# Exercise: setting the band gap of SiS2 (P2_1/c) by changing the pressure

Using GLLB-SC in GPAW, we search for the pressure at which the band gap of SiS2 (P2_1/c) equals 4.51 eV within 0.09 eV. The crystal structures had been relaxed with HSE06+D3 before these calculations. In this exercise, calculations are limited to 0, 2, 4 and 8 GPa.

At 0 GPa, the first calculation gives 5.51 eV.

Our first run sat at the end of the range of settings, and its value came out too high. Only settings on one side remain, so we try 4 GPa next, which gives 4.46 eV. The result is within the tolerance, and the search is finished after two runs.